### Matching a wanted band gap across crystals that contain magnesium

Which of 11 crystals that contain magnesium reaches a band gap of 0.67 eV, within 0.10 eV? To answer this, the band gap is computed with TASK in GPAW 26.7.0 for one candidate at a time. A prior relaxation with r2SCAN provided the crystal structures on which these calculations are based. For all candidates the mean atomic mass is known in advance, as the following table shows.

```
candidate,structure,mean atomic mass (u)
MgCdO2,Pmmn,42.2
MgTe,rock salt,76.0
MgSiO3,Cm,20.1
BaMgO2,P4/mmm,48.4
MgAg2SnS4,I-42m,60.9
MgSe,rock salt,51.6
MgH2,Pnma,8.8
Cs2Mg2SbP,P4mm,77.9
MgHgSn2As4,I-4,95.3
Mg3ZnSi2O8,R-3m,23.0
Ca2Mg4Bi3Sb,P3m1,92.6
```

In earlier results for crystals that contain magnesium, crystals whose mean atomic mass is higher mostly have a band gap that is smaller, which serves as a guide for the selection. For MgH2, the first crystal calculated, the band gap is 3.71 eV. With the last result too high, MgTe is chosen next for its higher mean atomic mass of 76.0 u. Its calculation gives 2.36 eV. Since the result lies above the target, a crystal with a higher mean atomic mass is taken next: MgHgSn2As4, at 95.3 u, which gives 0.67 eV. This crystal satisfies the target within the tolerance, which ends the search after three runs.